Candidates are drawn from 12 films that contain oxygen, and for each in turn the ionisation energy is calculated with r2SCAN in the unnamed plane-wave code. The aim is a value of 6.359 eV, within 0.100 eV. The mean nearest-neighbour distance of each candidate is known from earlier calculations and is listed below.

| candidate | crystal structure | film | mean nearest-neighbour distance (Å) |
|---|---|---|---|
| ZrO2(010) | P2_1/c | 5.2 Å | 1.9761 |
| ScPO4(100) | I-4 | 8.6 Å | 1.5894 |
| LiNbO3(11-20) | R3c | 10.4 Å | 1.8740 |
| TiO2(001) | Pnma | 18.1 Å | 1.8302 |
| Sr2TaGaO6(100) | I4/m | 11.1 Å | 2.0314 |
| Sc2InCu3O6(11-20) | – | 10 Å, In at the surface | 1.8699 |
| ZrHf3O8(100) | Cmmm | 10.3 Å | 2.0181 |
| CO2(100) | P4_12_12 | 9.9 Å | 1.3143 |
| K2O(110) | antifluorite | 6.7 Å | 2.6765 |
| Gd2O3(11-20) | – | 7 Å, Gd at the surface | 2.2027 |
| In2O3(0001) | R-3c | 14.8 Å | 2.0927 |
| ZrHfO4(100) | P2_1 | 5.1 Å | 1.9988 |

Earlier results for films that contain oxygen show that those with a larger mean nearest-neighbour distance mostly have a lower ionisation energy. This guides the choice of candidate. The search begins with LiNbO3(11-20), which gives 7.265 eV. The result exceeds the target. The next candidate is therefore ZrHf3O8(100), whose mean nearest-neighbour distance is larger at 2.0181 Å, and it yields 7.206 eV. With the result above the target, Gd2O3(11-20) follows, having a mean nearest-neighbour distance of 2.2027 Å, which is larger. Its result is 4.208 eV. From the last two results, a linear estimate suggests a mean nearest-neighbour distance of about 2.0703 Å. The remaining candidate nearest to this is In2O3(0001) (2.0927 Å), giving 6.428 eV. That result is within the tolerance, and this crystal is therefore the one sought.